The task is to find out at which strain along [001] under uniaxial stress the volume per atom of ZnTe (zinc blende) equals 27.837 Å³, within 0.010 Å³, using calculations with PBEsol in Quantum ESPRESSO 7.5. For this question, the runs are limited to -1.2, 0, +1.2 and +2.4 %. Other settings cannot be computed here.

At 0 %, the first calculation gives 27.925 Å³. Our result is too high, so we need to move the setting. We know that stretching a crystal usually gives it more volume. That points us to −1.2 %, which gives 27.833 Å³. That is close enough to the target of 27.837 Å³, so the search stops here after two runs. Between the runs, the value should pass 27.837 Å³ at about −1.15 %, if we interpolate.